Question: at which strain along [100] under uniaxial stress does the uniaxial stress of RuWN (P4/nmm) come to -12.3 GPa, within 1.0 GPa? I answer it with r2SCAN calculations in the unnamed plane-wave code. Only -2.4, -1.2, +1.2 and +2.4 % can be computed, so I stay with those.

Starting point +2.4 %. Result: 11.0 GPa. I need to correct a value that is too high. Given that more stretching needs more tensile stress, the setting to try is +1.2 %. It yields 5.8 GPa.

A linear estimate gives about -3.0 %. I take -2.4 %, the nearest setting, and get -12.8 GPa. This is close enough to -12.3 GPa. The search ends after three runs.